For SiO2 (rutile), the biaxial strain in the (001) plane is varied until the minimum direct gap reaches 4.571 eV within 0.030 eV. Each run is a PBE calculation in CP2K 2026.2. No values are stored for settings other than -1.5, 0, +1.5 and +3 %.

A first calculation at -1.5 % yields 5.176 eV. A first run at the edge of the range gave a value that was too high. Because settings remain on one side only, 0 % is tried next. It gives 4.937 eV.

Drawing a straight line through the last two results puts the target near +2.3 %. The closest setting on offer, +3 %, gives 4.567 eV. With 4.567 eV at +3 %, the target of 4.571 eV is met, and the search ends after three runs.